**Ru (hcp): control of the density of states near the Fermi level by variation of the thickness of a film with (0001) faces**

The question addressed here is which thickness of a film with (0001) faces yields a density of states near the Fermi level of 1.262 states/eV per atom for Ru (hcp), within 0.020 states/eV per atom. It is answered by PBEsol+SOC calculations in VASP 6.6.1. The crystal structures were relaxed beforehand with PBE. Runs can be carried out at 4.3, 8.6, 12.9 and 17.2 Å and at no other settings.

The first calculation, at 4.3 Å, gives 1.387 states/eV per atom. With the first run placed at the extreme setting and its value too high, all remaining candidates lay on one side. Of these, 8.6 Å was calculated next and yielded 1.256 states/eV per atom. Since the deviation from 1.262 states/eV per atom is within the tolerance, this setting was accepted and the search was terminated after two runs.